At which strain along [100] under uniaxial stress does SnO2 (rutile) have a volume per atom of 12.559 Å³? A deviation of up to 0.005 Å³ is accepted. The search uses PW91 calculations run in VASP. The set of accessible settings is limited to -1.5, -0.75, 0, +0.75 and +1.5 %.

Run 1: 0 %. Result: 12.586 Å³. The last result was too high. It follows from physics that stretching a crystal usually gives it more volume. The search accordingly proceeds to -1.5 %. The run gives 12.535 Å³. A linear estimate from the last two runs gives about -0.79 %. The closest setting available is -0.75 %. The run there gives 12.561 Å³. This value is within the tolerance around the target of 12.559 Å³. The search is complete after three runs.